Target: a mean nearest-neighbour distance of 2.4637 Å for NiPt2Ge2 (Amm2), within 0.0020 Å. The setting varied is pressure, and the mean nearest-neighbour distance is calculated with PBEsol using CP2K 2026.2. Runs are available only at 0, 2.5, 5 and 7.5 GPa.

First, at 2.5 GPa: 2.4745 Å. Current result: too high. It is known that pressure usually brings the atoms closer together. That points to 5 GPa, which gives 2.4629 Å. The result meets the target (2.4637 Å) within tolerance. Search complete.